Which of 11 crystals of space group P3m1 has a minimum direct gap of 1.3 eV, to within 0.1 eV? To answer this, the minimum direct gap is calculated for one candidate at a time, with PW91 in ABINIT. The crystal structures had been relaxed beforehand with another method, PBEsol.

The candidates, with their known mean atomic mass, are listed in the following table.

| candidate | mean atomic mass (u) |
|---|---|
| Mg2ZnCdS4 | 44.33 |
| Al3GaSb4 | 79.71 |
| ScGaInN3 | 45.25 |
| ScAl2N3 | 23.49 |
| GaInN2 | 53.14 |
| ScAlInN3 | 38.13 |
| InAlN2 | 42.45 |
| MgPb2SeS2 | 96.97 |
| YScGaN3 | 40.93 |
| YSc2In3N6 | 50.61 |
| B2PN | 16.65 |

Since earlier results for crystals of space group P3m1 show the minimum direct gap mostly to be smaller when the mean atomic mass is higher, the candidates are chosen with this in mind.

1. The first candidate is Mg2ZnCdS4, whose minimum direct gap comes out as 2.0 eV.
2. Since the value exceeds the target, the next candidate should have a higher mean atomic mass. This is YSc2In3N6, at 50.61 u, which yields 1.6 eV.
3. The last two results, taken on a straight line, point to a mean atomic mass of about 55.32 u. We therefore take GaInN2, whose mean atomic mass of 53.14 u is nearest, and obtain 0.4 eV.

At this point the search stops. To fit, a crystal would need a mean atomic mass somewhere between 50.61 u and 53.14 u, as the rule behind the search and the values obtained so far suggest. None of the untried candidates has a mean atomic mass in that interval. The nearest value was 1.6 eV, for YSc2In3N6.